Among 14 single layers, we look for an ionisation energy of 8.2 eV, within 0.1 eV. Calculations with HSEsol in VASP test the candidates one after another. The structures were relaxed beforehand with PBEsol, a different method. From earlier calculations, we already have the band gap for each candidate:

```
candidate    band gap (eV)
Sb2Te2Se              0.90
CoCl2                 3.67
NaBiCl4               3.71
GeC                   2.85
HfS3                  1.85
Si5C3                 1.99
Bi4Sb2Te4S5           0.98
ZrHfTiSnS8            1.45
PtTe2                 1.13
Ga2SeS                3.06
Sb2TeSe2              1.17
PtSe2                 1.96
PtS2                  2.61
Hf4TiSnS12            1.26
```

Among single layers, a larger band gap mostly goes with a higher ionisation energy. Earlier results show this. We use it to pick the next candidate.

We start with CoCl2. The result is 7.8 eV. That is too low. So a crystal with a larger band gap comes next: NaBiCl4, whose band gap is 3.71 eV. It gives 8.2 eV. That is close enough to 8.2 eV. The search ends after two runs.